The runs below search 12 crystals that contain gallium for one whose minimum direct gap is 1.52 eV, allowing 0.10 eV either way. Each run covers one candidate and uses r2SCAN in the unnamed code.

Earlier calculations give the formation energy for every candidate, as shown in the following table.

```
candidate          formation energy (eV/atom)
Ga5SbAsP3 (R3m)                        −0.398
AlGaP2O8 (C2)                          −2.580
AlGa3Sb4 (P3m1)                        −0.229
Y2Sc3GaN6 (C2/m)                       −1.688
Ga3As2P (P3m1)                         −0.472
Al3Ga2InP6 (P3m1)                      −0.585
GaCuS2 (R-3m)                          −0.496
GaInN2 (Cm)                            −0.316
LiMg2GaS4 (I-42m)                      −1.434
Al3Ga5N8 (P3m1)                        −1.014
Y3Sc2GaN6 (C2/m)                       −1.630
Al3Ga2InP6 (P31m)                      −0.600
```

Within crystals that contain gallium, previous results show an opposite trend between the two properties: as the formation energy increases, the minimum direct gap mostly decreases. The next candidate is chosen with this in mind.

1. Al3Ga5N8 is calculated first, with a result of 2.97 eV.
2. Too high, so the next choice is GaInN2, whose formation energy is higher (−0.316 eV/atom). The result is 0.81 eV.
3. A linear estimate from the last two results places the target near a formation energy of −0.545 eV/atom. The closest remaining candidate is Al3Ga2InP6 (P3m1), at −0.585 eV/atom. It gives 1.55 eV.

It matches the target of 1.52 eV, so the search ends here.